We seek the strain along the line at right angles to a shortest lattice vector under uniaxial stress at which AlCuTe2 (single layer) has a band gap of 0.5 eV, within 0.1 eV. The calculations use PBEsol in FLEUR. The search is limited to the settings 0, +1.5, +3 and +6 %.

A run at 0 % comes first. It returns 1.1 eV.

An extreme setting was tried first. The value there is too high. Only one direction is left open. Setting +1.5 % is run next. It yields 1.0 eV.

The last step went the right way but not far enough. So the next run is at +6 %, further on. It gives 0.5 eV.

This is close enough. The search is complete after three runs.